Task for AlGaIn2As4 (P-42m): tune the share of As replaced by P until the mean nearest-neighbour distance hits 2.5121 Å, within 0.0050 Å. All runs use r2SCAN in VASP 6.6.1. The setup allows runs at 0, 25, 50, 75 and 100 % and at no other settings.

First run at 75 %: 2.4382 Å.

That is too low, and one run does not show which way to go. A second run at 25 % gives 2.4696 Å.

The last step goes the right way but not far enough. We move on to 0 % and get 2.5142 Å.

This is within the tolerance, so the search stops here.

An interpolation between the runs puts an exact 2.5121 Å near 1.2 %.